Finding the biaxial strain in the (001) plane at which SiGe2 (I4_1/amd) reaches a target c-axis lattice thermal conductivity at 300 K

At which biaxial strain in the (001) plane does the c-axis lattice thermal conductivity at 300 K of SiGe2 (I4_1/amd) reach 30.90 W/(m K), within 0.30 W/(m K)? Calculations with PET-OMAD-S in UPET 0.3.1 answer this. Calculations can be done at 0, +1, +2 and +3 % and at no other setting.

A first calculation at 0 % yields 35.29 W/(m K).

A value that is too high at the outermost setting leaves a single direction open. The search therefore continues with +2 % and obtains 30.91 W/(m K).

This is within the tolerance, and the search ends.